The aim is to find the strain along [100] under uniaxial stress that brings the density of Ag12Sn3Sb (Pmm2) to 9.428 g/cm³, to within 0.007 g/cm³. Each run is a calculation with MACE-MPA-0 in MACE. Calculations are available only at -4.5, -3, -1.5 and 0 %.

The first run, at -3 %, gives 9.448 g/cm³. The value found up to this point is too high. Stretching a crystal usually lowers its density, so the search moves to 0 %, where the result is 9.375 g/cm³.

Drawing a straight line through the last two results puts the target near -2.2 %. The run is made at -1.5 %, the nearest available setting, and gives 9.414 g/cm³. Neither -3 % nor -1.5 % gives a result within the tolerance, even though they are neighbours and the target of 9.428 g/cm³ lies between their results. The closer one is -1.5 %, at 9.414 g/cm³. A straight-line estimate puts the target at about -2.1 %.

For reference, the runs are summarized below in the order in which they were performed.

```
strain (%),density (g/cm³)
-3,9.448
0,9.375
-1.5,9.414
```